### Dependence of the effective hole mass of MgCd2SnO4 (Amm2) on the strain along [010] under uniaxial stress

At what strain along [010] under uniaxial stress does the effective hole mass of MgCd2SnO4 (Amm2) come to 0.62 mₑ, within 0.01 mₑ? To find out, calculations were run with PBE+D3(BJ) in Quantum ESPRESSO. Calculations are available only at the settings -2, -1, 0, +1 and +2 %.

Starting at −2 %, the calculation produces 0.58 mₑ. The result of the first run, made at an end of the range, is too low. Only settings on one side are left, and −1 % comes next, giving 0.62 mₑ. That result is within the tolerance, and the search is complete after two runs.